Using PBEsol in VASP, I searched for the biaxial strain in the (001) plane at which LiCrO2 (C2/m) has a density of 4.432 g/cm³, to within 0.009 g/cm³. The available runs cover -1.5, -0.75, 0, +0.75 and +1.5 % and nothing in between.

Starting at 0 %, I obtain 4.455 g/cm³. With the value too high, I used what is known from physics: stretching a crystal usually lowers its density. That pointed me to +1.5 %, and the run gave 4.362 g/cm³. The runs at 0 % and +1.5 % bracket the target. Next is +0.75 %, between the two: 4.408 g/cm³. The search ends without a match. The target, 4.432 g/cm³, falls between the results for the neighbouring settings 0 % and +0.75 %, and neither of them is close enough. I list 0 % as the nearest, with 4.455 g/cm³. Interpolating linearly between the two, I would expect the target at about +0.37 %.

Below is the full set of runs mentioned above, from first to last.

```
strain (%)  density (g/cm³)
0                     4.455
1.5                   4.362
0.75                  4.408
```